The task is to find the thickness of a film with (101) faces at which Zr2Al (I4/mcm) has a density of states near the Fermi level of 1.034 states/eV per atom, to within 0.002 states/eV per atom. Each run uses r2SCAN in the unnamed plane-wave code. Runs can only be done at 4.2, 8.5, 12.7 and 16.9 Å. Nothing in between is available.

A first run at 4.2 Å gives a value of 1.247 states/eV per atom. With the first run at an extreme setting giving too high a value, there was only one way to go, and 12.7 Å was run next, giving 1.038 states/eV per atom. The target is still ahead in the same direction. At 16.9 Å, the result is 1.034 states/eV per atom. That is close enough to the target of 1.034 states/eV per atom, so the search stops here after three runs.